The task is to find, among 9 crystals that contain nickel, a crystal with a degree of spin polarisation near the Fermi level of 77.6 %, within 1.0 %. We calculate the degree of spin polarisation near the Fermi level for one candidate after another, with r2SCAN in the unnamed code.

Before starting, it helps to recall the mean nearest-neighbour distance of the candidates, known from earlier calculations:

```
candidate	structure	mean nearest-neighbour distance (Å)
MgCd2NiO4	P3m1	2.027
MnAlNi2	Heusler	2.496
CoNiPd4Sn2	Pmmm	2.718
Co3Ni3Ir	R3m	2.470
MnNiSb	half-Heusler	2.550
Al2Ni5Pt	I4/mmm	2.534
CoNi3	Cu3Au type	2.470
Zn2Ni5Cu	I4/mmm	2.493
Fe5Ni4Pt	P4/mmm	2.514
```

Earlier results for crystals that contain nickel show that those with a larger mean nearest-neighbour distance mostly have a lower degree of spin polarisation near the Fermi level. We use this to guide the choice of candidates. For MgCd2NiO4, the first crystal we calculate, the degree of spin polarisation near the Fermi level is 88.0 %. We are above the target, and a crystal with a larger mean nearest-neighbour distance comes next: CoNi3, at 2.470 Å. Its result is 77.3 %. That matches the target of 77.6 %, so this is the crystal we wanted, and the search is complete after two runs.